We seek the pressure that brings the lattice parameter c of Ga5Sb2As3 (R3m) to 49.774 Å. The tolerance is 0.070 Å. Calculations use PET-OMAD-S in UPET 0.3.1. Calculations are available only at 0, 2, 4 and 6 GPa.

Run one uses 0 GPa and gives 50.734 Å. So far the value is too high. The next setting is 2 GPa, chosen because pressure usually shortens the lattice parameters. It gives 50.213 Å. A straight line through the last two points meets the target near 3.7 GPa. We take 4 GPa, the nearest setting, which gives 49.783 Å. This is within the tolerance of the target, so the search stops.